Among 13 crystals of space group I-42m, we want one whose maximum zone-centre phonon frequency without LO shift is 157.14 cm⁻¹, within 10.00 cm⁻¹. The maximum zone-centre phonon frequency without LO shift comes from PET-MAD-S 1.6 calculations in UPET 0.3.1, one crystal at a time. We already know the mean nearest-neighbour distance of every candidate from earlier calculations:

```
candidate   mean nearest-neighbour distance (Å)
Cu3AsS4                                   2.272
HfZnAu2S4                                 2.388
Ag3AsSe4                                  2.478
AlIn2AsN4                                 1.997
Zn4Te3Se                                  2.542
GaCd2CuS4                                 2.365
Be2InCuS4                                 2.203
Mg2ZnCdS4                                 2.395
AlGaIn2S4                                 2.466
KMg2GaS4                                  2.422
TiTl2CdTe4                                2.878
Hg4Te3Se                                  2.758
TaCu3S4                                   2.293
```

Which candidate comes next? For crystals of space group I-42m, earlier results help. A larger mean nearest-neighbour distance there mostly means a lower maximum zone-centre phonon frequency without LO shift.

1. Candidate 1 is TaCu3S4. We get a maximum zone-centre phonon frequency without LO shift of 393.85 cm⁻¹.
2. The result is too high. Next comes a crystal with a larger mean nearest-neighbour distance. We take Zn4Te3Se (2.542 Å) and get 201.28 cm⁻¹.
3. This is too high. So we pick a crystal with a larger mean nearest-neighbour distance: Hg4Te3Se, with 2.758 Å. It gives 152.66 cm⁻¹.

The search ends here, after three runs. This is the crystal we looked for.